**A search over crystals of space group R3m for a given effective electron mass**

The task is to pick out, from 10 crystals of space group R3m, a crystal whose effective electron mass is 0.27 mₑ within 0.02 mₑ. Each candidate is calculated in turn with r2SCAN+D3(BJ), using GPAW 26.7.0.

From earlier calculations, the minimum direct gap of each candidate is already known. Here they are:

```
candidate  minimum direct gap (eV)
Mg2AsBr                        0.5
Mg2AsI                         1.3
In2SeS                         1.0
Ga2CS                          1.7
Al2SeS                         2.9
HgPbTe2                        0.9
GaInSeS                        1.3
W3MoS8                         1.9
W4Se7S                         1.6
Ga2SeS                         1.8
```

The choice was guided by earlier results for crystals of space group R3m, where those with a larger minimum direct gap mostly had a larger effective electron mass. The first candidate was W3MoS8, with an effective electron mass of 0.66 mₑ. Since the result is above the target, I moved to a smaller minimum direct gap and took Mg2AsBr (0.5 eV), which gave 0.19 mₑ. A straight line through the last two results puts the target at a minimum direct gap of about 0.7 eV. Of the candidates left, HgPbTe2 comes nearest, at 0.9 eV, and it gave 0.28 mₑ. Since that is close enough to 0.27 mₑ, this crystal is the one the search was meant to find, and the search ends after three runs.